**Screening crystals that contain carbon for a given band gap**

The task is to find, among 14 crystals that contain carbon, one whose band gap is 2.141 eV to within 0.200 eV. Each candidate is calculated in turn with HSE06 in VASP. The crystal structures were relaxed beforehand with a different method, PBE. The mean atomic mass of all candidates is known beforehand and is given in the table.

```
candidate  structure  mean atomic mass (u)
CoCO3           R-3c                    24
HfSnC2            Cm                    80
HfTi2CN2        P3m1                    52
HfSnC2         P-4m2                    80
Si2SnC        Pmn2_1                    47
HfSi5C6           Pm                    33
Sc3TlC         Pm-3m                    70
VGaC2         P6_3mc                    36
Si2PbC3         P3m1                    50
Zr3Si5C8        P3m1                    32
GeC2O6            C2                    21
Ge5C3           Amm2                    50
Al4C3           R-3m                    21
GeCO4             C2                    25
```

The search is guided by a trend seen in earlier results for crystals that contain carbon, where a higher mean atomic mass mostly goes with a smaller band gap.

We begin with Si2SnC, which gives 0.894 eV. Too low. We therefore choose HfSi5C6, with a lower mean atomic mass of 33 u, and obtain 2.032 eV. So this crystal fits the target within the tolerance, and we stop here.